The pressure at which Bi2SbS3 (P-3m1) has the wanted volume per atom

Goal: find the pressure at which Bi2SbS3 (P-3m1) has a volume per atom of 22.347 Å³ (±0.030 Å³). All runs used LDA in GPAW. Runs are only available at 0, 0.5, 1, 1.5 and 2 GPa.

A first run at 0 GPa gives 22.831 Å³. So far the result is too high. Because pressure lowers the volume per atom, the setting moves to 0.5 GPa, which gives 22.658 Å³. A linear estimate from the last two runs points to about 1.40 GPa, so I ran the nearest setting, 1.5 GPa: 22.329 Å³. 1.5 GPa does it, with 22.329 Å³ against the target of 22.347 Å³. Total: three runs.